For VWN2 (Pmm2), the task is to find the strain along [001] under uniaxial stress at which the Fermi velocity equals 3.893 ×10⁵ m/s to within 0.009 ×10⁵ m/s. The runs below are PBE+rVV10L calculations done in VASP 6.6.1. Keep in mind that the settings are fixed in advance. Only -2.4, -1.6, -0.8 and 0 % can be used.

The first run, at -2.4 %, gives 4.017 ×10⁵ m/s.

The first run was made at an extreme setting, and the result was above the target. This leaves settings on one side only. We therefore try -0.8 % next and obtain 3.896 ×10⁵ m/s. This meets the tolerance, and the search finishes.